For ScAlN2 (R-3m), the question is which share of Sc replaced by Ga brings the density to 4.726 g/cm³, within 0.070 g/cm³. This is answered by calculations with PBE in VASP. Runs are limited to 0, 25, 50, 75 and 100 %, and no intermediate settings are available.

The first run, at 100 %, gives 5.696 g/cm³. A value that is too high at the outermost setting leaves only one direction for the search. The next run therefore used 75 %, and the value obtained was 5.271 g/cm³. From the last two runs, a linear estimate puts the target at roughly 43 %. The run at 50 %, the nearest available setting, gives 4.874 g/cm³. This step went the right way without reaching the target. Continuing in the same direction to 25 % gives 4.501 g/cm³. No setting meets the tolerance. The target of 4.726 g/cm³ lies between the results for the neighbouring settings 25 % and 50 %, but neither is close enough. The closer of the two is 50 %, with 4.874 g/cm³, and a straight line between the two results reaches the target at about 40 %.